Out of 11 crystals that contain indium, we want the one with a band gap of 0.24 eV, within 0.03 eV. Candidates are calculated in turn with LDA, using VASP. Before these calculations, the structures had been relaxed with PBE.

Listed below is the known mean atomic mass for each of the candidates.

| candidate | mean atomic mass (u) |
|---|---|
| InP (zinc blende) | 72.9 |
| InNiCu (P3m1) | 79.0 |
| Sc4AlInN6 (C2/m) | 33.8 |
| InS (I4/mcm) | 73.4 |
| Ga2InSb3 (P3m1) | 103.3 |
| Zn2InAgSe4 (Cm) | 83.7 |
| ScGaInN3 (I4mm) | 45.3 |
| LiInSe2 (I-42d) | 69.9 |
| Al2Ga2InAs5 (Cm) | 68.3 |
| InCuO2 (P6_3/mmc) | 52.6 |
| InAg3O2 (R-3m) | 78.4 |

The choice follows a trend seen for crystals that contain indium. Earlier results show that a higher mean atomic mass mostly comes with a smaller band gap.

Starting with LiInSe2, we get 1.38 eV. Too high. We move to a higher mean atomic mass and take Ga2InSb3, with 103.3 u, which gives 0.00 eV. Below the target, so a lower mean atomic mass is next: Zn2InAgSe4 with 83.7 u. Result: 0.00 eV. Too low, which points to a lower mean atomic mass. InP, at 72.9 u, gives 0.24 eV. The search stops with this crystal, since it is the one we were looking for.